Targeting a specified mean nearest-neighbour distance in MgZnO2 (P3m1) through control of thickness of a film with (11-20) faces

The aim is to find the thickness of a film with (11-20) faces at which the mean nearest-neighbour distance of MgZnO2 (P3m1) reaches 1.9302 Å, within 0.0005 Å. This is determined by a series of SevenNet-l3i5 calculations in SevenNet. Calculations are available only at the following settings: 4.9, 6.5, 8.2 and 9.8 Å.

At 4.9 Å, the initial calculation yields 1.9293 Å. The first run used the extreme setting, and the value it gave is too low. Only settings on one side of the range remain, so 8.2 Å is tried next. It gives 1.9467 Å.

With the target bracketed by the runs at 4.9 Å and 8.2 Å, the calculation is repeated at 6.5 Å, which lies in between, and gives 1.9305 Å. The target of 1.9302 Å is thereby met within the tolerance, and the search stops here.